Which of the crystals of space group P3m1 has the wanted mean nearest-neighbour distance

I search 12 crystals of space group P3m1 for a mean nearest-neighbour distance of 2.51 Å, within 0.02 Å. Each candidate gets its own PBEsol calculation in VASP.

The mean atomic mass is known for all candidates, as listed below.

```
candidate     mean atomic mass (u)
Cu4Ag2AuSn                    98.2
LaY2ScO6                      45.8
Ni3Cu3Ag2Pd4                  84.0
LiInS2                        46.5
AlGa3Sb2As2                   78.7
HfCdN2                        79.7
ZnCdNF                        52.7
In3As2P                       87.5
Pb6Te3Se2S                   151.3
Al3CoNiRh                     50.2
Ti5NbAl2C4                    36.2
Ta3CrMo2N6                    72.6
```

For crystals of space group P3m1, earlier results show the mean atomic mass and the mean nearest-neighbour distance mostly rising together. I use this to pick the next candidate.

1. First comes Al3CoNiRh. Its mean nearest-neighbour distance is 2.48 Å.
2. Since the result lies below the target, I pick ZnCdNF, whose mean atomic mass is higher at 52.7 u. It gives 2.09 Å.
3. ZnCdNF breaks the rule of thumb and lands further from the target. The mean atomic mass is only part of it. Since the result lies below the target, I pick Cu4Ag2AuSn, whose mean atomic mass is higher at 98.2 u. It gives 2.59 Å.
4. The linear estimate from the last two results points to a mean atomic mass of about 90.9 u. In3As2P is nearest among those left, with 87.5 u, and comes out at 2.59 Å.
5. Since the result lies above the target, I pick AlGa3Sb2As2, whose mean atomic mass is lower at 78.7 u. It gives 2.51 Å.

This meets the target 2.51 Å within the tolerance, and the search ends with this crystal.